Crystals that contain ruthenium: identification of a crystal with a target formation energy

Among 11 crystals that contain ruthenium, one with a formation energy of 0.3379 eV/atom (tolerance 0.0800 eV/atom) is sought. Each candidate is calculated in turn at the PBEsol level in CP2K. Values of volume per atom for each candidate, from earlier calculations, are listed below.

| candidate | structure | volume per atom (Å³) |
|---|---|---|
| NbAlRu2 | P4/mmm | 14.57 |
| Al6Co3PtRu2 | P4/mmm | 12.49 |
| Ba3SrRu2O9 | P-3m1 | 14.47 |
| Ru5Mo | Cm | 13.82 |
| NiRuSi2 | Pmn2_1 | 12.75 |
| Ca2TiRuO6 | I4/m | 11.28 |
| AlCoNiRu | F-43m | 11.92 |
| RuSi | zinc blende | 18.49 |
| TiNbRu2 | Heusler | 14.86 |
| RuO2 | P4_2/mnm | 10.43 |
| Al4NiCuRhRu | Pmm2 | 12.92 |

The selection uses a trend from earlier results for crystals that contain ruthenium: where the volume per atom is larger, the formation energy is mostly higher. The first candidate is Al4NiCuRhRu. Its formation energy comes out as −0.6533 eV/atom. Too low. Moving to a larger volume per atom, the next run is TiNbRu2 (volume per atom 14.86 Å³), with a result of −0.4614 eV/atom. Below target. Next is RuSi, with a larger volume per atom (18.49 Å³). Result: 0.3918 eV/atom. This is the required crystal. The search is complete after three runs.